### A crystal with a set longitudinal speed of sound among crystals that contain calcium

10 crystals that contain calcium are candidates. Target longitudinal speed of sound: 3.814 km/s, within 0.100 km/s. Each is calculated in turn with PBEsol in VASP 6.6.1.

The table gives the volume per atom of each candidate, taken from earlier calculations.

```
candidate         structure  volume per atom (Å³)
CaMgSe2              P4/mmm                  23.0
SrCa3            Cu3Au type                  43.2
CaMgAsBr               Pmm2                  31.7
Ca3Sb2                P-3m1                  32.0
CaAlSiH                P3m1                  16.8
CaTiO3     cubic perovskite                  11.4
SrCaTe2              P4/mmm                  33.8
CaZn2SeS2              Imm2                  23.2
CaGaSiH                P3m1                  16.5
SrCa2SbN             P4/mmm                  24.0
```

In earlier results for crystals that contain calcium, the longitudinal speed of sound is mostly lower when the volume per atom is larger. This is used to pick candidates.

First candidate: SrCa3, longitudinal speed of sound 3.609 km/s.

The result is too low, so SrCaTe2 follows, its volume per atom smaller at 33.8 Å³. Result 3.827 km/s.

This is the crystal sought, found after two runs.